This search covers 12 crystals that contain sulfur. The target is a minimum direct gap of 0.497 eV, within 0.090 eV, and each candidate gets its own SCAN run in VASP 6.6.1. Geometries were taken from an earlier relaxation with PBEsol.

For all candidates, the mean atomic mass is known in advance:

| candidate | structure | mean atomic mass (u) |
|---|---|---|
| AlGaIn2S6 | P-6m2 | 52 |
| CdPb2Se2S | Immm | 119 |
| Cu2ZnSnS4 | Pmn2_1 | 55 |
| Mg2SeS | Pmmn | 40 |
| BiS2 | C2/m | 91 |
| Cs2CdS2O6 | R-3m | 49 |
| Pb4TeSeS2 | C2/m | 137 |
| Zn5TeSe2S2 | I-4m2 | 68 |
| Zn5PbS6 | P3m1 | 61 |
| Pb7Se3S4 | R3m | 130 |
| Pb5TeSe2S2 | I4mm | 139 |
| CdS2 | Pa-3 | 59 |

Earlier results for crystals that contain sulfur show that a higher mean atomic mass mostly goes with a smaller minimum direct gap. This guides the choice. The search begins with AlGaIn2S6. The result is 0.819 eV. This is too high, so we pick a crystal with a higher mean atomic mass: Zn5PbS6, at 61 u. It gives 1.281 eV. Zn5PbS6 goes the wrong way, against the rule of thumb. The mean atomic mass alone does not decide the result. Since the result is too high, the next candidate has a higher mean atomic mass: Zn5TeSe2S2, at 68 u, giving 1.618 eV. Against the rule of thumb, Zn5TeSe2S2 moves away from the target. The mean atomic mass is not all that matters. Since the result is too high, the next candidate has a higher mean atomic mass: CdPb2Se2S, at 119 u, giving 1.179 eV. Since the result is too high, the next candidate has a higher mean atomic mass: Pb5TeSe2S2, at 139 u, giving 0.463 eV. This is the crystal we wanted. We stop here.